Tuning the mean nearest-neighbour distance of Co2PdPtO4 (P2/m) by varying the biaxial strain in the (010) plane

Search over biaxial strain in the (010) plane for Co2PdPtO4 (P2/m), target mean nearest-neighbour distance 1.9456 Å within 0.0010 Å, using PBE in VASP 6.6.1. Settings other than 0, +0.75, +1.5 and +2.25 % cannot be run.

At 0 % the result is 1.9359 Å. The value is too low. Since stretching a crystal usually moves its atoms apart, the next setting is +0.75 %, which gives 1.9425 Å. Still short of the target. Continuing to +1.5 % gives 1.9485 Å. The search ends with no setting in tolerance. The results for the neighbouring settings +0.75 % and +1.5 % bracket the target of 1.9456 Å. +1.5 % comes closest, at 1.9485 Å. Interpolating linearly between them gives about +1.14 %.